Among 16 crystals of space group Cm that contain sulfur, one with a band gap of 2.615 eV (tolerance 0.050 eV) is sought. Each candidate is calculated in turn at the PBE0@PBE level in GPAW 26.7.0. Geometry relaxation had been carried out with PBE+D3(BJ) and was not repeated here.

The mean atomic mass of each candidate is already known and is listed below.

| candidate | mean atomic mass (u) |
|---|---|
| Hf3Se2S4 | 91.29 |
| Sn2SeS3 | 68.76 |
| In6Se5S | 92.99 |
| W3MoS8 | 75.33 |
| Hf4Se3S5 | 92.60 |
| Bi2Sb2Se3S3 | 99.46 |
| PtSn2Se4S2 | 90.28 |
| W4Se7S | 110.02 |
| W2SeS3 | 90.47 |
| Zr4Se3S5 | 63.51 |
| W4Se5S3 | 102.20 |
| Al2GaIn3Se3S3 | 66.77 |
| ZrHf2Se4S2 | 92.02 |
| Ga2SeS | 62.62 |
| Mo2TeS3 | 69.28 |
| Ga3In3Se4S2 | 77.80 |

The selection uses a trend from earlier results for crystals of space group Cm that contain sulfur: where the mean atomic mass is higher, the band gap is mostly smaller.

1. The search starts with Sn2SeS3, which gives 2.415 eV.
2. Below target. Next is Ga2SeS, with a lower mean atomic mass (62.62 u). Result: 2.586 eV.

This meets the target of 2.615 eV, so the search ends with this crystal after two runs.